Which of 16 crystals of space group Pm-3m that contain carbon has a density of 6.7 g/cm³ (tolerance 0.3 g/cm³)? Candidates are evaluated sequentially with PBE in Quantum ESPRESSO. Known values of mean atomic mass for all candidates are as follows.

```
candidate  mean atomic mass (u)
Nb4Si3C                   58.49
La3InC                   108.71
Nb4CN3                    53.21
Ta4C                     147.16
Sc3PbC                    70.82
TaNb3C4                   63.46
HgRu3C                   103.16
V4C                       43.16
HfNb3C4                   63.16
Y3GaC                     69.69
Ti3InC                    54.09
Ti3CdC                    53.60
Ta3NbC4                   85.47
Fe3HgC                    76.03
Ti4CN3                    30.69
Ti4C3N                    30.19
```

Previous results for crystals of space group Pm-3m that contain carbon establish a tendency for the density to be higher where the mean atomic mass is higher. The search makes use of this.

For Ti4C3N, the first candidate, the calculated density is 5.0 g/cm³. The last value lies below the target. Moving to a higher mean atomic mass, V4C (43.16 u) is calculated, and 5.7 g/cm³ is obtained. Assuming a straight line through the last two results, the target lies at a mean atomic mass of about 61.69 u. HfNb3C4 (63.16 u) is closest and yields 9.1 g/cm³. A linear estimate in mean atomic mass gives about 49.04 u. The best match left is Nb4CN3 (53.21 u), with 8.1 g/cm³. Over four runs, the search yields no match. A mean atomic mass between 43.16 u and 53.21 u is indicated for the sought crystal by the data obtained and by the search rule. Among the untried candidates, none lies within these bounds. V4C gives the closest result, 5.7 g/cm³.